Calculations with PBE in VASP determine at which pressure the minimum direct gap of WGeO5 (I4mm) reaches 2.223 eV within 0.020 eV. Computations were restricted to 0, 2, 4 and 8 GPa.

At 4 GPa, the first run yields 2.357 eV.

This exceeds the target, and a single point does not show which way to move. A run at 0 GPa gives 2.101 eV.

A linear estimate from the last two runs puts the target at about 1.9 GPa. The nearest setting available is 2 GPa, which gives 2.233 eV.

At 2 GPa, the result of 2.233 eV meets the target. The search took three runs.

All runs described above are listed below in the order in which they were performed.

| pressure (GPa) | minimum direct gap (eV) |
|---|---|
| 4 | 2.357 |
| 0 | 2.101 |
| 2 | 2.233 |